# Locating a target maximum zone-centre phonon frequency without LO shift within crystals that contain indium

Objective: identify which of 9 crystals that contain indium has a maximum zone-centre phonon frequency without LO shift of 323.9 cm⁻¹, within 10.0 cm⁻¹. The maximum zone-centre phonon frequency without LO shift is calculated for one candidate at a time with SevenNet-l3i5 in SevenNet 0.13.0. For each candidate, the bulk modulus from earlier calculations is as follows.

```
candidate    structure  bulk modulus (GPa)
In6As5P           P3m1                  50
Al3Ga2InP6          Cm                  73
Al3In2As3P2        R3m                  62
Y2Sc2InN5          R3m                 181
InCoAu2Bi         P3m1                  37
InB4Sb5             Cm                  64
InBSb2             R3m                  44
In2Pb2O5          Ima2                  66
Zr3Ti3In2C2       P4mm                 139
```

Selection rule, valid for crystals that contain indium: a higher bulk modulus mostly indicates a higher maximum zone-centre phonon frequency without LO shift, according to earlier results.

The first candidate is Al3Ga2InP6. Its maximum zone-centre phonon frequency without LO shift is 409.1 cm⁻¹.

Above target. Selecting a lower bulk modulus: InBSb2, bulk modulus 44 GPa, result 348.9 cm⁻¹.

To lower the result, InCoAu2Bi is chosen, whose bulk modulus is lower (37 GPa). Its value is 196.8 cm⁻¹.

Search terminated without result. From the results so far and the search rule, the sought crystal should have a bulk modulus between 37 GPa and 44 GPa. None of the untried candidates falls in this interval. Closest value obtained: 348.9 cm⁻¹, for InBSb2.